In this part I wanted to find out which of 17 films that contain oxygen has a net spin moment per atom of 0.335 μB, within 0.030 μB. I calculated the net spin moment per atom for one candidate at a time with LDA in SIESTA 5.4.2. Before these calculations, I had relaxed the crystal structures with PBEsol.

From earlier calculations, I already knew the density of states near the Fermi level of each candidate. These values are listed here:

| candidate | crystal structure | film | DOS within 0.2 eV of the Fermi level (states/eV per atom) |
|---|---|---|---|
| Ba2CoAg2Se2O2(100) | I4/mmm | 4.0 Å | 0.54 |
| BaSrVO4(001) | – | 13 Å, Ba at the surface | 0.32 |
| Co3PdPt2O6(010) | C2/m | 4.2 Å | 1.01 |
| Li2VMoO4(010) | C2/m | 4.1 Å | 0.34 |
| SrVPbO4(001) | – | 13 Å, Pb at the surface | 0.39 |
| SrNiO2(001) | Cmcm | 3.7 Å | 0.95 |
| TiVO4(010) | Cmmm | 9.8 Å | 0.37 |
| LiNiO2(100) | C2/m | 7.1 Å | 0.57 |
| Li4VNiO4F2(100) | – | 9 Å, Ni at the surface | 0.37 |
| Fe2O3(0001) | R-3c | 6.6 Å | 0.84 |
| MnCo2O3(001) | – | 12 Å, Mn at the surface | 1.38 |
| ZnCoSO(11-20) | P3m1 | 6.9 Å | 0.73 |
| SrCaVO4(001) | – | 13 Å, Ca at the surface | 0.40 |
| MgCo2O3(001) | – | 12 Å, Mg at the surface | 1.22 |
| HfVO4(100) | Cmmm | 13.1 Å | 0.24 |
| VO2(100) | P4_2/mnm | 4.5 Å | 0.41 |
| VMnO4(100) | Cmmm | 12.6 Å | 0.52 |

Earlier results for films that contain oxygen show that those with a higher density of states near the Fermi level mostly have a larger net spin moment per atom. I used this to guide my choice. My first calculation was for BaSrVO4(001), with a result of 0.111 μB. This was too low, so I chose a crystal with a higher density of states near the Fermi level next: VMnO4(100), whose density of states near the Fermi level is 0.52 states/eV per atom. It gave 0.460 μB. Using the last two results for a linear estimate, I expected the target at a density of states near the Fermi level of about 0.45 states/eV per atom. Among the remaining crystals, VO2(100) with 0.41 states/eV per atom was the nearest, and its result was 0.333 μB. This crystal matches the target of 0.335 μB within the tolerance, which ended my search.